At which biaxial strain in the (100) plane does the median optical transition energy of AgGaS2 (I-42d) come to 7.954 eV, within 0.008 eV? Calculations with r2SCAN (shifted to the r2SCAN0 gap) in VASP are used to answer this. Results can be obtained for 0, +1.2, +2.4 and +3.6 %, and for no setting in between or beyond.

Starting at 0 %, the result is 8.053 eV. The first run used the setting at one end of the range. Its value was too high. Only settings on one side are left, so +2.4 % is next. It gives 7.954 eV. With this result the target of 7.954 eV is met within the tolerance, after two runs in total.